**Finding a crystal with a given effective electron mass among crystals of four elements**

We searched 11 crystals of four elements for one with an effective electron mass of 0.86 mₑ, within 0.02 mₑ. Each candidate was calculated in turn with LDA in Quantum ESPRESSO. Earlier calculations provide the band gap for all candidates. The table lists them.

```
candidate   structure  band gap (eV)
GaIn7As2P6         Pm           0.33
BaSrZr2O6      P4/mmm           3.23
MgZn4CdS6         R3m           1.57
YScAl2N4         Pmm2           0.67
InCu3Rh2O6       C2/m           0.80
HfTiGe2O6       Fm-3m           1.75
La2ScAlO6        C2/m           3.98
Sr2LaNbO6        Amm2           1.84
Al2Cd3SiO8         Cm           1.06
YGa2InN4        P-42m           0.99
SrLi2GeS4       I-42m           1.85
```

The choice of candidates followed a trend from earlier results for crystals of four elements. In these, the band gap and the effective electron mass mostly rise together. We began with Sr2LaNbO6, which gives 0.52 mₑ. The result falls short of the target. BaSrZr2O6, with its larger band gap of 3.23 eV, gives 0.48 mₑ. For BaSrZr2O6, the value went the wrong way. The band gap alone does not decide the result. To raise the result, we chose La2ScAlO6, whose band gap is larger (3.98 eV). This gives 0.85 mₑ. The target is met by La2ScAlO6, at 0.85 mₑ.